The net spin moment per atom of 12 films that contain iron is to be calculated with LDA in CP2K, one candidate at a time, until one meets 1.737 μB within 0.060 μB. The calculations start from structures that had already been relaxed with PBEsol. Earlier calculations provide the density of states near the Fermi level for every candidate, as summarised below.

| candidate | crystal structure | film | DOS within 0.2 eV of the Fermi level (states/eV per atom) |
|---|---|---|---|
| Fe5Si2Ge3(10-10) | – | 7 Å, Si at the surface | 0.7 |
| FeNiB(010) | Ima2 | 10.0 Å | 0.7 |
| FeGe(001) | P2_13 | 4.6 Å | 0.9 |
| AlFe3(111) | Cu3Au type | 8.3 Å | 0.9 |
| Fe4B3(001) | C2/c | 11.1 Å | 0.6 |
| Fe3Ni(111) | Cu3Au type | 4.0 Å | 1.1 |
| FeCo(100) | Cmmm | 7.0 Å | 1.1 |
| NaFe2Sb2(100) | I4/mmm | 3.5 Å | 0.6 |
| MnFe(110) | CsCl type | 3.9 Å | 1.7 |
| FeB4(010) | Pnnm | 5.3 Å | 0.4 |
| MnFeGe2(100) | P2_1 | 4.6 Å | 0.7 |
| MnFe2Ni3(001) | P2/m | 6.1 Å | 1.1 |

Previous results for films that contain iron suggest that their net spin moment per atom mostly rises with the density of states near the Fermi level, being larger where the density of states near the Fermi level is higher. This relation guided which candidates were tried.

The search starts with Fe3Ni(111), for which the net spin moment per atom is 2.240 μB. With the result too high, the search moves to AlFe3(111), whose density of states near the Fermi level of 0.9 states/eV per atom is lower, and obtains 1.754 μB. Since this result lies within the tolerance, the crystal is the one sought, and no further candidates were needed.